The question here is at which shear strain between [001] and [100] the mean nearest-neighbour distance of CaCuO2 (P4/mmm) reaches 2.048 Å, within 0.001 Å. We answer it with calculations using HSE06 in the unnamed plane-wave code. Results can be looked up for the settings 0, +1.8, +3.6 and +5.4 %, but not for any intermediate setting.

Starting at 0 %, we obtain 2.064 Å. With the first run at the edge of the range and its value too high, there is just one direction left. We continue with +1.8 % and obtain 2.058 Å. A linear estimate from the last two runs puts the target near +4.8 %. We use the closest available setting, +5.4 %, and get 2.048 Å. This is within the tolerance, so the search stops here.